At which biaxial strain in the (11-20) plane does ScAlO3 (R32) have a density of 4.00 g/cm³, within 0.01 g/cm³? We answer this question with PBEsol calculations in Quantum ESPRESSO. We can only run the calculations at -1.5, -0.75, 0, +0.75 and +1.5 %.

The first run, at +1.5 %, gives 3.89 g/cm³. The current value is too low, and stretching a crystal usually lowers its density. The next setting is therefore +0.75 %. It returns 3.93 g/cm³. A linear estimate from the last two points puts the target at about −0.56 %. The closest setting available is −0.75 %, and it yields 4.00 g/cm³. The search stops here, with three runs in total, because this value matches 4.00 g/cm³ closely enough.